For BaMgC2O6 (R-3c), I want the pressure that puts the band gap at 4.29 eV, within 0.02 eV. The runs use PBE in VASP 6.6.1. Runs were possible only at 0, 4, 8, 12 and 16 GPa, so the answer is limited to these settings.

My first run is at 0 GPa and yields 4.50 eV. At the extreme setting used first, the computed value is too high. The remaining settings lie on a single side, and 4 GPa is taken next. It gives 4.39 eV.

The last two runs, joined by a straight line, point to about 7.6 GPa. I take 8 GPa as the nearest setting and obtain 4.28 eV. This falls within the tolerance, so I ended the search.

The following table gives every run from the steps above, listed in the order I ran them.

| pressure (GPa) | band gap (eV) |
|---|---|
| 0 | 4.50 |
| 4 | 4.39 |
| 8 | 4.28 |